### CaCO3 (Pnma): setting the effective electron mass by way of the biaxial strain in the (001) plane

The question here is at which biaxial strain in the (001) plane the effective electron mass of CaCO3 (Pnma) reaches 1.257 mₑ, within 0.005 mₑ, and we answer it with r2SCAN+D3(BJ) calculations in VASP. Before any of this, the structures had been relaxed with a different method, r2SCAN. We're limited here, because the only settings available for a run are -1.6, -0.8, 0, +0.8 and +1.6 %.

First we try −0.8 %. That gives 1.283 mₑ.

That's above the target. Since one run can't tell us the direction, we add a run at −1.6 %, which gives 1.259 mₑ. So we have hit the target of 1.257 mₑ within the tolerance, and it took two runs in total.